### Finding the share of Th replaced by Sc that gives Th (fcc) a chosen mean nearest-neighbour distance

This section looks for the share of Th replaced by Sc that gives Th (fcc) a mean nearest-neighbour distance of 3.402 Å, allowing a tolerance of 0.010 Å. The calculations were carried out with r2SCAN in VASP 6.6.1. In practice, runs were possible at the following settings and no others: 0, 25, 50, 75 and 100 %.

A first run was made at 75 %, and the result is 3.353 Å.

This is too low, and one run does not show which way to go, so a second run was made at 25 %. It gives 3.518 Å.

A straight line through the last two runs reaches the target at about 60 %. The nearest available setting is 50 %, which gives 3.402 Å.

This lies close enough to the target of 3.402 Å, and the search was therefore stopped after three runs.